At what shear strain between [0001] and [11-20] does the minimum direct gap of GaN (wurtzite) reach 1.72 eV, within 0.01 eV? Calculations with MS2 in GPAW 26.7.0 answer this. The crystal structures had been relaxed with PBE before these calculations. Only 0, +1.8, +3.6 and +5.4 % can be used as settings.

Starting at 0 % gives a value of 1.81 eV. The first run sat at the edge of the available settings. It came out too high. Settings on only one side are left to try. The run with +1.8 % gives 1.78 eV. A straight line through the last two runs reaches the target at about +5.4 %. The nearest available setting is +5.4 %. It gives 1.66 eV. The last two points, joined by a straight line, meet the target at about +3.6 %. The closest setting on offer is +3.6 %. There the value is 1.72 eV. This is within the tolerance of the target. The search ends.

Runs, in the order performed:

| strain (%) | minimum direct gap (eV) |
|---|---|
| 0 | 1.81 |
| 1.8 | 1.78 |
| 5.4 | 1.66 |
| 3.6 | 1.72 |